Among 11 crystals that contain zirconium, I look for one with a minimum direct gap of 3.9 eV, within 0.2 eV, calculating one candidate at a time with MS2 in GPAW. Here is the mean nearest-neighbour distance for each candidate, as known from earlier calculations.

\begin{tabular}{lrr}
\hline
candidate & structure & mean nearest-neighbour distance (Å) \\
\hline
ZrSiO4 & F-43m & 1.6841 \\
ZrRhAs & half-Heusler & 2.6209 \\
ZrHfSe4 & I-4m2 & 2.6415 \\
PbZrO3 & cubic perovskite & 2.2445 \\
ZrGeO4 & P-4m2 & 1.9468 \\
ZrMnIrGe & F-43m & 2.6736 \\
ZrS2 & fluorite & 2.7055 \\
LiZrAlPd & F-43m & 2.7389 \\
ZrGaAu & half-Heusler & 2.7002 \\
ZrO2 & P4\_2/nmc & 2.0770 \\
ZrO2 & fluorite & 2.1968 \\
\hline
\end{tabular}

Among crystals that contain zirconium, a larger mean nearest-neighbour distance mostly goes with a smaller minimum direct gap, according to earlier results. That guides which candidate I try.

ZrMnIrGe goes first, at 1.0 eV. The result falls short, so a crystal with a smaller mean nearest-neighbour distance comes next. For ZrO2 (P4_2/nmc) (2.0770 Å) I get 4.6 eV. Going by a straight line through the last two results, the target lies near a mean nearest-neighbour distance of 2.1930 Å. The closest remaining candidate is ZrO2 (fluorite), at 2.1968 Å, which gives 4.2 eV. A linear estimate places the target at a mean nearest-neighbour distance near 2.2867 Å. Among the remaining crystals, PbZrO3 with 2.2445 Å is closest. It gives 2.4 eV. I have no untried candidate left in the range that matters. The data and the search rule put the mean nearest-neighbour distance of the wanted crystal between 2.1968 Å and 2.2445 Å, yet every remaining crystal lies outside that window. ZrO2 (fluorite) comes closest with 4.2 eV.